# Searching crystals of space group R-3 for a chosen band gap

Which of 13 crystals of space group R-3 has a band gap of 4.803 eV, within 0.100 eV? We calculate the band gap for one candidate at a time with SCAN in VASP 6.6.1. All crystal structures had been relaxed with PBEsol before these calculations.

The mean atomic mass of every candidate is known in advance. It is listed below.

<table>
<tr><th>candidate</th><th>mean atomic mass (u)</th></tr>
<tr><td>InAgGe2O6</td><td>46.39</td></tr>
<tr><td>ZnSnO3</td><td>46.42</td></tr>
<tr><td>Sc2O3</td><td>27.58</td></tr>
<tr><td>AlInTe3</td><td>104.92</td></tr>
<tr><td>BaTiB2O6</td><td>30.28</td></tr>
<tr><td>Ba2TaBiO6</td><td>76.06</td></tr>
<tr><td>Na2MoSnO6</td><td>35.66</td></tr>
<tr><td>AlGaO3</td><td>28.94</td></tr>
<tr><td>ZrMnO3</td><td>38.83</td></tr>
<tr><td>GaInO3</td><td>46.51</td></tr>
<tr><td>MgCdC2O6</td><td>25.67</td></tr>
<tr><td>Al3GaO6</td><td>24.67</td></tr>
<tr><td>Ga2O3</td><td>37.49</td></tr>
</table>

Earlier results for crystals of space group R-3 link the two properties: a higher mean atomic mass usually means a smaller band gap. We use this to choose.

1. The first calculation, for Ba2TaBiO6, gives a band gap of 2.794 eV.
2. The result falls short of the target, so a lower mean atomic mass is needed. InAgGe2O6 has 46.39 u and gives 1.408 eV.
3. The rule of thumb failed for InAgGe2O6. Its result is further from the target, so mean atomic mass is not the whole story. The search continues. Since the value is too low, the next candidate has a lower mean atomic mass. That is Al3GaO6, with 24.67 u. Its result is 5.609 eV.
4. The last two results, joined by a straight line, point to a mean atomic mass of about 28.84 u. Nearest among the remaining crystals is AlGaO3, with 28.94 u. Its result is 4.764 eV.

So this crystal is the one. The search took four runs.